We look for a crystal with a minimum direct gap of 0.8 eV, within 0.1 eV, among 13 crystals of space group C2/m. Each candidate is calculated separately with LDA, using CP2K 2026.2. The table below gives the mean nearest-neighbour distance of each candidate, taken from earlier calculations.

| candidate | mean nearest-neighbour distance (Å) |
|---|---|
| Si3Ge | 2.34 |
| Al4GeO8 | 1.78 |
| InBiSe3 | 2.75 |
| BiI | 3.05 |
| In4GeO8 | 1.99 |
| ScIn3Cu4O8 | 1.90 |
| Bi4BrNO4 | 2.32 |
| MoSeS | 2.42 |
| Y2C3N6 | 1.42 |
| Ga4GeO8 | 1.84 |
| MgCdCl4 | 2.53 |
| Si5Ge | 2.33 |
| MgZn2O3 | 2.10 |

In earlier results for crystals of space group C2/m, candidates with a larger mean nearest-neighbour distance have mostly had a smaller minimum direct gap. This is used here to narrow the choice.

Starting with Ga4GeO8, we obtain 2.3 eV. The value is above the target. The next candidate therefore has a larger mean nearest-neighbour distance: Si3Ge, at 2.34 Å, gives 0.8 eV. The result falls within the tolerance, so this crystal is the one sought, found after two runs.